In this exercise, we look for the shear strain between [001] and [110] at which TaMo (CsCl type) has a mean nearest-neighbour distance of 2.7589 Å, to within 0.0040 Å. The calculations use rSCAN in GPAW. The settings you can choose from are 0, +1.8, +3.6 and +5.4 %, and nothing in between can be run.

At 0 %, the first calculation gives 2.7846 Å. With +3.6 %, the next run gives 2.7374 Å. This is the only direction left, because the first run used the last setting at one end of the range and its value was too high.

Fitting a straight line through the last two runs gives about +2.0 % for the target. The next run is therefore at +1.8 %, the nearest available setting, and gives 2.7610 Å. That is close enough to the target of 2.7589 Å, and we stop after three runs.